Which of 9 crystals that contain indium has a formation energy of -0.26 eV/atom, within 0.04 eV/atom? The formation energy is calculated with LDA in VASP 6.6.1, one candidate at a time. The following table collects the volume per atom of the candidates from earlier calculations.

```
candidate            volume per atom (Å³)
Eu4InAg3As4 (P-6m2)                 22.11
YInN2 (R-3m)                        13.08
AlIn2Sb2As (Imm2)                   29.62
AlGaIn2As4 (P-4m2)                  24.74
Ga7InSb8 (P3m1)                     28.52
Al2InN3 (Cm)                        11.72
In3Ni2Ag (Cmmm)                     17.78
YSc4InN6 (Cmmm)                     11.73
InP (wurtzite)                      24.78
```

To choose among the candidates, we use what earlier results for crystals that contain indium show: a larger volume per atom mostly comes with a higher formation energy.

The first candidate is Ga7InSb8, with a formation energy of -0.10 eV/atom. The value is too high. A smaller volume per atom should help, so InP (24.78 Å³) is next. Its result is -0.21 eV/atom. A linear estimate through the last two results gives a volume per atom of about 23.08 Å³. Next is Eu4InAg3As4, with 22.11 Å³, the closest among the remaining candidates. The result is -0.76 eV/atom. A linear estimate from the last two results places the target near a volume per atom of 24.54 Å³. The closest remaining candidate is AlGaIn2As4, at 24.74 Å³. It gives -0.28 eV/atom. The search ends with AlGaIn2As4, whose value of -0.28 eV/atom meets the target of -0.26 eV/atom. It took four runs.